## Target minimum direct gap within crystals that contain tungsten

Among 8 crystals that contain tungsten, the search looks for a minimum direct gap of 1.3 eV, within 0.1 eV. Each candidate is calculated in turn with LAK in VASP. The structures used here were relaxed with rVV10 in advance. Each candidate's mean atomic mass is known beforehand, as listed below.

```
candidate  structure  mean atomic mass (u)
WS2              R3m                 82.65
WSe2             R3m                113.93
W3MoSe8        P-6m2                106.60
WMoTe2S2        P3m1                 99.85
WSe2        P6_3/mmc                113.93
WO2              R3m                 71.95
WTe2             R3m                146.35
WMoTe2Se2      P-6m2                115.49
```

Among crystals that contain tungsten, a higher mean atomic mass has mostly gone with a smaller minimum direct gap in earlier results, and the choice follows this.

1. The search starts with WMoTe2Se2, which gives 0.6 eV.
2. To bring the value up, WS2 follows, whose mean atomic mass of 82.65 u is lower. Result: 1.9 eV.
3. Joining the last two results by a straight line points to a mean atomic mass of about 97.81 u. Among the rest, WMoTe2S2, at 99.85 u, is closest. Its result is 1.3 eV.

This is the crystal the search was for, and no further candidate is checked.